### A crystal with a set band gap, chosen from crystals of space group P6_3/mmc that contain oxygen

The task is to find, among 10 crystals of space group P6_3/mmc that contain oxygen, a crystal whose band gap lies within 0.100 eV of 2.212 eV. Candidates are calculated one after the other with PBE in CP2K.

For each candidate, the formation energy is already known from earlier calculations and is given below.

```
candidate  formation energy (eV/atom)
BaO                           −2.4815
CoAgO2                        −0.7843
BaZrO3                        −2.9365
YVO3                          −2.8626
LiO                           −1.4227
AuPbO2                        −0.5886
Sr3BPO3                       −2.3189
SnO2                          −0.9713
Zn2In2O5                      −1.3864
BaSnO3                        −1.8752
```

Since earlier results for crystals of space group P6_3/mmc that contain oxygen show that those with a higher formation energy mostly have a smaller band gap, the formation energy of each candidate offered a guide to where its band gap would lie. The first candidate is CoAgO2, and its band gap comes out as 0.326 eV. This is below the target, and Sr3BPO3 is chosen next for its lower formation energy of −2.3189 eV/atom. It yields 1.979 eV. According to a straight line through the last two results, a formation energy of about −2.5352 eV/atom should meet the target. The closest of the remaining crystals is BaO, with −2.4815 eV/atom, which gives 2.265 eV. The target of 2.212 eV is met by BaO, with 2.265 eV, after three runs.